Among 8 crystals of the NiAs type, the search looks for one whose elastic constant C12 comes to 168 GPa, give or take 4 GPa, calculating candidates one by one with MACE-MPA-0 in MACE.

The table below gathers the volume per atom of each candidate, taken from earlier calculations.

| candidate | volume per atom (Å³) |
|---|---|
| PtSb | 21.5 |
| TaN | 10.9 |
| CoCu | 11.4 |
| AuSn | 23.8 |
| PdSb | 21.1 |
| NiSb | 17.7 |
| TiCu | 16.7 |
| PtPb | 23.0 |

The choice is guided by a trend seen in earlier results for crystals of the NiAs type: those with a larger volume per atom mostly have a lower elastic constant C12.

The first candidate is PtPb, and its elastic constant C12 comes out at 66 GPa. The result falls short, which calls for a crystal with a smaller volume per atom. The choice falls on TiCu, at 16.7 Å³, and the calculation gives 106 GPa. Since the value is below the target, the search moves to a crystal with a smaller volume per atom, namely CoCu (11.4 Å³), which gives 170 GPa. This result is close enough to the target of 168 GPa, which makes this crystal the one sought.